Data on WO3 (ReO3 type): lattice parameter a versus share of W replaced by Mo

Calculations with PBEsol in CP2K were used to determine at which share of W replaced by Mo the lattice parameter a of WO3 (ReO3 type) comes to 3.7929 Å, within 0.0009 Å. Runs are available at 0, 33.3, 66.7 and 100 % and at no other settings, which means the setting in question can only be one of these.

Starting at 0 %, the calculation gives 3.7875 Å.

With the first run placed at an extreme setting and its result too low, the remaining choices all lay on one side of it. The search therefore continued with 33.3 %, and the result there was 3.7935 Å.

Since the value is within the tolerance, the search ends at this run, having used two runs in total.

Interpolated between the runs, the setting for exactly 3.7929 Å comes to about 30.0 %.